A value of the pressure is looked for at which the density of Al2CoRu (Heusler) lies within 0.03 g/cm³ of 7.21 g/cm³. The calculations are done in UPET with PET-OMat-S. For this question, the settings at which runs can be carried out are 0, 5, 10, 15 and 20 GPa, and no others.

The first run is made at 15 GPa, and a value of 7.53 g/cm³ is obtained. So far the result is too high. It is known that pressure raises the density. Accordingly, 10 GPa is tried next, and 7.37 g/cm³ is obtained.

By a linear estimate through the last two points, about 5.0 GPa would be needed. The run is therefore made at 5 GPa, the nearest available setting, and gives 7.21 g/cm³. The required accuracy has been reached, and the search is finished with three runs.